Adjusting biaxial strain in the (001) plane to set the mean nearest-neighbour distance of La2ZnAu (P4/mmm)

Calculations with PET-OMat-S in UPET 0.3.1 were used to find the biaxial strain in the (001) plane at which the mean nearest-neighbour distance of La2ZnAu (P4/mmm) came to 3.2820 Å, to within 0.0010 Å. Runs were available for 0, +0.8, +1.6 and +2.4 %, and only for these.

Starting at 0 %, the calculation returned 3.2599 Å. It is known that stretching a crystal usually moves its atoms apart. With the value too low, +1.6 % was chosen next and gave 3.2728 Å. From the last two runs, a linear estimate placed the target near +2.74 %. Since +2.4 % was the closest available setting, it was used, giving 3.2822 Å. Since this met the target within the tolerance, the search was complete after three runs.